## Crystals that contain strontium: looking for a chosen minimum direct gap

The aim is to find, among 14 crystals that contain strontium, one whose minimum direct gap is 3.93 eV to within 0.06 eV. Each candidate is calculated in turn with PBE+U, using SIESTA. We took structures that had already been relaxed with PBEsol.

We already have the mean atomic mass for all candidates, as listed below.

\begin{tabular}{lrr}
\hline
candidate & structure & mean atomic mass (u) \\
\hline
Sr2HfTiO6 & Pmm2 & 49.76 \\
BaSrTi2O6 & Imm2 & 41.67 \\
Sr2ZrGeO6 & Fm-3m & 43.51 \\
BaSrHf2O6 & I-42m & 67.79 \\
Sr2TiGeO6 & Fm-3m & 39.17 \\
Sr2ZrTiO6 & P4mm & 41.03 \\
SrTiO3 & P4mm & 36.70 \\
SrTiO3 & Amm2 & 36.70 \\
BaSrHf2O6 & Imm2 & 67.79 \\
BaSrZr2O6 & Imm2 & 50.34 \\
SrCaTi2O6 & P4/mmm & 31.94 \\
Sr2TiSnO6 & P4/mmm & 43.78 \\
Sr2ZrTiO6 & Amm2 & 41.03 \\
Sr2ZrTiO6 & P4/mmm & 41.03 \\
\hline
\end{tabular}

For crystals that contain strontium, earlier calculations suggest that the mean atomic mass and the minimum direct gap tend to rise together: a higher mean atomic mass mostly means a larger minimum direct gap. That guides which candidate to try.

To start, we calculate BaSrTi2O6 and get 2.34 eV. That is too low, so a crystal with a higher mean atomic mass is next: BaSrHf2O6 (I-42m), whose mean atomic mass is 67.79 u. It gives 3.93 eV. We have our answer: BaSrHf2O6 (I-42m), with 3.93 eV. That took two runs.